Searching among crystals that contain yttrium for a crystal with a chosen band gap

The aim is to find which of 11 crystals that contain yttrium has a band gap of 2.1 eV, within 0.2 eV, calculating one candidate at a time with MS2 in GPAW. Before these calculations, all structures were relaxed with r2SCAN. The mean atomic mass is already known for each candidate and is listed below.

```
candidate            mean atomic mass (u)
YAlO3 (R32)                         32.78
Cs2Y2Hg2SeS5 (Amm2)                 90.34
Y3ScP4 (Pm-3m)                      54.45
YInAu2 (Heusler)                   149.42
Y2AlIn3N6 (Amm2)                    52.77
YPt6B2 (P6/mmm)                    142.33
YScAlN3 (Cm)                        33.81
LuYSi2O7 (C2)                       39.28
Y3AlP4 (Pm-3m)                      52.20
CsYHgSe3 (Cmcm)                    109.89
YAlF6 (P4/mmm)                      28.73
```

For crystals that contain yttrium, earlier results indicate that band gap mostly falls where mean atomic mass is higher. The search uses this to pick candidates.

The first candidate is YAlO3, with a band gap of 4.5 eV. Since the result is too high, Cs2Y2Hg2SeS5 is chosen next for its higher mean atomic mass of 90.34 u, and it gives 2.2 eV. Being within the tolerance, this crystal concludes the search.